Candidates come from a set of 11 crystals that contain iridium, and RPBE calculations in SIESTA give the density of states near the Fermi level of each in turn until one reaches 0.48 states/eV per atom, within 0.01 states/eV per atom. The crystal structures come from a prior relaxation with PBEsol.

The mean atomic mass of each candidate is already known and appears in the table below.

| candidate | structure | mean atomic mass (u) |
|---|---|---|
| CoIrSi4 | R-3m | 60.6 |
| Ti2Al3IrRu4 | P4mm | 77.3 |
| Co2RhIr | R-3m | 103.2 |
| Al2CoIr | Heusler | 76.3 |
| PdIrGe | P4/nmm | 123.8 |
| Ni2PtIrSi4 | Pm | 77.1 |
| CuIrWMo | Pmm2 | 133.9 |
| AgIrWMo | Pmm2 | 145.0 |
| CoIr2Si6 | P-3m1 | 68.0 |
| KLaIrO4 | I4mm | 62.0 |
| CaHfZnIr | F-43m | 119.0 |

The choice follows a trend in earlier results for crystals that contain iridium: where the mean atomic mass is higher, the density of states near the Fermi level is mostly higher as well.

For the first candidate, PdIrGe, the calculation yields a density of states near the Fermi level of 0.67 states/eV per atom. To bring the result down toward the target, we choose a lower mean atomic mass: Co2RhIr with 103.2 u, giving 1.40 states/eV per atom. The value for Co2RhIr departs from the target instead of approaching it, so the mean atomic mass alone does not guide the search reliably. Further candidates follow. Since the value is too high, the next choice is CoIrSi4, with a lower mean atomic mass of 60.6 u. The calculation returns 0.34 states/eV per atom. We next calculate CoIr2Si6, whose mean atomic mass of 68.0 u lies nearest to the estimate of about 66.2 u from a straight line through the last two results. It gives 0.32 states/eV per atom. The result for CoIr2Si6 moves away from the target, against the rule of thumb, so the mean atomic mass does not decide the outcome alone. The search continues. To bring the result up toward the target, we choose a higher mean atomic mass: Ti2Al3IrRu4 with 77.3 u, giving 0.48 states/eV per atom. With 0.48 states/eV per atom, Ti2Al3IrRu4 falls within the tolerance, and the search stops after five runs.